Using PET-OMat-S in UPET, we determined the share of As replaced by Sb required for the bulk modulus of Al5GaAs5P (Pm) to equal 51.60 GPa within 0.90 GPa. Runs are available at 0, 40, 60, 80 and 100 % and at no other settings.

The first calculation, at 40 %, gave 60.32 GPa. The value is too high, and one point alone does not indicate the direction of the trend. A second run at 0 % gave 68.47 GPa. The last two results, joined by a straight line, point to about 83 %. A calculation at the nearest available setting, 80 %, gave 54.87 GPa. A straight line through the last two points reaches the target at about 99 %. The nearest available setting is 100 %, which gave 51.47 GPa. With this value inside the tolerance, the search was concluded.